Searching crystals that contain sulfur for a given band gap

Question: which of 15 crystals that contain sulfur has a band gap of 0.374 eV, within 0.070 eV? We calculate the band gap with LDA in GPAW 26.7.0, one candidate at a time. Known beforehand, the mean atomic mass of the candidates:

```
candidate          mean atomic mass (u)
Mg3PbS4 (Pm-3m)                   51.04
NaTaSO2 (P4/mmm)                  53.60
YNbSiGeS8 (I-4m2)                 44.92
GaTlCu2S4 (I-42m)                 66.18
GeS2 (P3_221)                     45.58
Mg2GaAgS4 (I-42m)                 44.31
Cd2SeS (R-3m)                     83.96
Hg4SeS3 (P-43m)                  122.19
PtS2 (CdI2 type)                  86.40
NbSeS (P-6m2)                     67.98
LiYS2 (R-3m)                      39.99
PtS (P4_2/mmc)                   113.57
Zn3CdS4 (Cm)                      54.60
Zr2Ge2SeS (P4mm)                  73.12
InS (P6_3/mmc)                    73.44
```

Earlier results for crystals that contain sulfur show that those with a higher mean atomic mass mostly have a smaller band gap. That guides the choice here.

1. First candidate: NaTaSO2. Its band gap comes out at 1.263 eV.
2. Too high. So next a crystal with a higher mean atomic mass: Cd2SeS, whose mean atomic mass is 83.96 u. It gives 0.000 eV.
3. On a straight line through the last two points, the target needs a mean atomic mass of roughly 74.97 u. Nearest among those left: InS, at 73.44 u. It gives 0.746 eV.

After three runs, the search ends without a match. The rule behind the search, together with the results, puts the mean atomic mass of the wanted crystal between 73.44 u and 83.96 u, and no candidate we have not yet tried lies in that interval. The nearest result was for InS, with 0.746 eV.